Searching crystals that contain tin for a wanted maximum zone-centre phonon frequency without LO shift

Using WC in SIESTA, we calculate the maximum zone-centre phonon frequency without LO shift of 14 crystals that contain tin one by one until we find a maximum zone-centre phonon frequency without LO shift of 163.08 cm⁻¹ within 30.00 cm⁻¹. Previous calculations have already given the mean nearest-neighbour distance of all candidates, summarised below.

| candidate | mean nearest-neighbour distance (Å) |
|---|---|
| MgHgSn2As4 (I-4) | 2.6370 |
| SnSb (P4/mmm) | 3.0577 |
| BaTi2SnO6 (Amm2) | 2.0155 |
| SnSiO4 (Cmmm) | 1.8487 |
| Mg2ZrSnO6 (P4/mmm) | 2.1773 |
| CoNiAu2Sn4 (C2/m) | 2.6038 |
| SnTe (R3m) | 3.1251 |
| Sn3Te2Se (I4/mmm) | 3.0584 |
| Sn2Sb2Se5 (Cm) | 2.8099 |
| Sn3Te2S (P-3m1) | 3.0390 |
| CoCuSn2 (Pnnm) | 2.5498 |
| Sn2SeO3 (R-3m) | 2.2287 |
| SnSe (rock salt) | 2.9993 |
| Cu2ZnSnS4 (I-4) | 2.3130 |

In earlier work on crystals that contain tin, crystals with a larger mean nearest-neighbour distance mostly had a lower maximum zone-centre phonon frequency without LO shift. We rely on this trend, within crystals that contain tin, to pick the next candidate. Our first candidate, SnSe, gives 44.63 cm⁻¹. With the value too low, the next choice is MgHgSn2As4, which has a smaller mean nearest-neighbour distance of 2.6370 Å and gives 293.21 cm⁻¹. Fitting a straight line to the last two results points to a mean nearest-neighbour distance of about 2.8267 Å. The nearest candidate left is Sn2Sb2Se5 with 2.8099 Å, and we find 160.98 cm⁻¹. This crystal matches the target of 163.08 cm⁻¹, and the search ends after three runs.